Search over biaxial strain in the (100) plane for a target mean nearest-neighbour distance of GeF2 (P2_12_12_1)

At which biaxial strain in the (100) plane does the mean nearest-neighbour distance of GeF2 (P2_12_12_1) come to 1.915 Å, within 0.001 Å? Runs with rev-vdW-DF2 in Quantum ESPRESSO were made to find out. Only the settings -4.5, -3, -1.5 and 0 % were available for the runs.

At 0 %, the first run gave 1.907 Å. After the first run at an extreme setting gave a value that was too low, the search was limited to settings on one side. The result for -3 % was 1.911 Å.

The step had helped but fell short, and a run further on at -4.5 % gave 1.915 Å. The result fell within the tolerance, and no further runs were needed.